## Finding the biaxial strain in the (100) plane that gives Ba3Al2Si2 (Immm) the wanted mean nearest-neighbour distance

Calculations with VASP at the r2SCAN level are employed to determine the biaxial strain in the (100) plane at which the mean nearest-neighbour distance of Ba3Al2Si2 (Immm) equals 2.9809 Å within 0.0030 Å. It should be kept in mind that the available settings are limited to -3, -1.5, 0, +1.5 and +3 %.

The search begins at 0 %, where the result is 2.9705 Å.

The result so far was too low, and since stretching a crystal usually moves its atoms apart, the next run used +3 %, which gave 2.9912 Å.

The last two results, joined by a straight line, point to a setting of about +1.5 %. The nearest one, +1.5 %, gives 2.9808 Å.

The result is therefore close enough to the target, and the search concluded after three runs.